Target: a minimum direct gap of 1.1 eV, tolerance 0.1 eV, among 10 crystals of three elements. The calculations use r2SCAN+rVV10 in VASP and treat one candidate at a time.

Each candidate already has a calculated formation energy. The values are these:

| candidate | formation energy (eV/atom) |
|---|---|
| MgHgS2 (R3m) | -0.80 |
| Mg3GeO4 (Cm) | -2.46 |
| W3Te5S (Cm) | -0.21 |
| CePdSn (half-Heusler) | -0.83 |
| CdSn5O6 (Cm) | -1.43 |
| GaInN2 (P-62m) | 0.06 |
| ZnGe2H6 (P2_1/c) | 0.18 |
| Ge3SnO6 (R3) | -1.60 |
| ZnPbSe2 (Cm) | -0.54 |
| YGaO3 (Pnma) | -3.12 |

Earlier results on crystals of three elements guide the selection. Where the formation energy is higher, the minimum direct gap is mostly smaller.

1. The search begins with ZnPbSe2, whose minimum direct gap is 1.4 eV.
2. Since the value is too high, we choose W3Te5S, whose formation energy is higher at -0.21 eV/atom. Its result is 1.1 eV.

This crystal meets the target of 1.1 eV. The search ends after two runs.